**The effective electron mass of crystals of two elements: locating a match**

We search among 11 crystals of two elements for one with an effective electron mass of 0.147 mₑ within 0.010 mₑ, computing one candidate after the other with PW91 in FLEUR MaX-R8.1. We take the crystal structures from an earlier relaxation with PBEsol.

Earlier calculations give the band gap of each candidate, as the following table lists.

| candidate | structure | band gap (eV) |
|---|---|---|
| Al2O3 | C2/m | 4.661 |
| SnC | P6_3mc | 0.876 |
| SiC | zinc blende | 1.402 |
| ZnO | wurtzite | 0.839 |
| AlF3 | ReO3 type | 7.739 |
| CsCl | rock salt | 5.068 |
| AlSb | zinc blende | 1.234 |
| CsF | rock salt | 5.627 |
| NaCl | rock salt | 5.182 |
| SrS | rock salt | 2.426 |
| BiF3 | ReO3 type | 3.098 |

To choose candidates, we use a trend from earlier results: among crystals of two elements, a larger band gap mostly comes with a larger effective electron mass. We start with AlF3, which gives 0.556 mₑ. The value lies above the target, so the next candidate has a smaller band gap: ZnO at 0.839 eV, giving 0.151 mₑ. That matches the target 0.147 mₑ within the tolerance, and the search stops at this crystal after two runs.